Screening crystals of three elements for a wanted minimum direct gap

Among 9 crystals of three elements, which one has a minimum direct gap of 2.149 eV, within 0.090 eV? We calculate the minimum direct gap one candidate at a time with PBEsol+U in Quantum ESPRESSO.

The earlier calculations give us the mean nearest-neighbour distance of every candidate, as the table shows:

| candidate | mean nearest-neighbour distance (Å) |
|---|---|
| MgTiO3 (R3m) | 1.8819 |
| SnSiO4 (Cmmm) | 1.8383 |
| Zn3CdSe4 (P-4m2) | 2.4707 |
| FeRuTe4 (P2/m) | 2.5903 |
| TiSiO4 (F-43m) | 1.6511 |
| MgZn2O3 (P-3m1) | 2.1188 |
| CaTiO3 (R3m) | 1.9939 |
| HfSiO4 (Cmmm) | 1.8480 |
| Zn4Se3S (P-43m) | 2.3863 |

For crystals of three elements, earlier results show that the mean nearest-neighbour distance and the minimum direct gap mostly move in opposite directions, with a larger mean nearest-neighbour distance going along with a smaller minimum direct gap, and that guides the search.

The first candidate is Zn4Se3S, with a minimum direct gap of 1.513 eV.

We're below the target, so we pick CaTiO3, whose mean nearest-neighbour distance of 1.9939 Å is smaller. That gives 3.159 eV.

The value lies above the target. A crystal with a larger mean nearest-neighbour distance should help, so MgZn2O3 (2.1188 Å) is next, giving 2.225 eV.

So MgZn2O3 is our answer, at 2.225 eV against a target of 2.149 eV, found in three runs.